A worked search: the maximum zone-centre phonon frequency without LO shift of crystals that contain bismuth

In this example we had 14 crystals that contain bismuth and wanted to find one with a maximum zone-centre phonon frequency without LO shift of 325.41 cm⁻¹, within 10.00 cm⁻¹. We calculated the maximum zone-centre phonon frequency without LO shift with PBEsol+D3 in SIESTA 5.4.2, one candidate at a time.

The mean nearest-neighbour distance of each candidate was already known from earlier calculations. We listed these values in the table below.

\begin{tabular}{lrr}
\hline
candidate & structure & mean nearest-neighbour distance (Å) \\
\hline
BiSbTeSe2 & R3m & 2.91 \\
Al2BiSb & R3m & 2.69 \\
InBiTeSe2 & R3m & 2.85 \\
GaIn3Bi2As2 & P-4m2 & 2.69 \\
CsNa2Bi & Heusler & 3.49 \\
In2BiSb & R3m & 2.84 \\
BiSbS3 & R3m & 2.75 \\
AlInBiP & P3m1 & 2.51 \\
BiSbTe3 & R3m & 3.07 \\
BiSbSe3 & R3m & 2.87 \\
AgBiPCl & R3m & 2.71 \\
CaMg2Bi2 & P-3m1 & 2.98 \\
Al2BiAs & P3m1 & 2.54 \\
AlGa3Bi2P2 & Amm2 & 2.49 \\
\hline
\end{tabular}

Among crystals that contain bismuth, a larger mean nearest-neighbour distance had mostly gone together with a lower maximum zone-centre phonon frequency without LO shift in earlier results. This pattern helped us decide which candidate to try.

The search started with AgBiPCl. The calculation gave 294.96 cm⁻¹. We were below the target. Following the rule of thumb, we tried Al2BiSb, whose mean nearest-neighbour distance of 2.69 Å is smaller. The result was 322.61 cm⁻¹. The value lay within the tolerance, so this crystal was the one, and the search was complete after two runs.